We now use UPET 0.3.1 and PET-MAD-S 1.6 to find out at what biaxial strain in the (0001) plane the volume per atom of Pt2Si3 (P6_3/mmc) comes to 16.46 Å³, allowing a tolerance of 0.03 Å³. Only the following settings are available for the runs: 0, +0.8, +1.6 and +2.4 %.

Our first calculation is at +1.6 %. The result is 16.28 Å³. With the value currently too low, we can use the fact that stretching a crystal usually gives it more volume. This points us to +2.4 %, which gives 16.45 Å³. This is near enough to 16.46 Å³, so we stop after two runs.